### Search over share of In replaced by Al for the formation energy of GaIn3Sb2As2 (Pmm2)

Target: a formation energy of -0.34 eV/atom for GaIn3Sb2As2 (Pmm2), within 0.01 eV/atom. Setting varied: share of In replaced by Al. Method: PET-MAD-S 1.6 in UPET. Values are available at 0, 33.3, 66.7 and 100 %. Other settings have no entries.

The search begins at 100 %, with a result of -0.38 eV/atom.

The first result, from an end setting, was too low. Settings on one side are all that is left. We try 66.7 % next. The result is -0.34 eV/atom. This matches the target of -0.34 eV/atom within the tolerance. The search stops after two runs.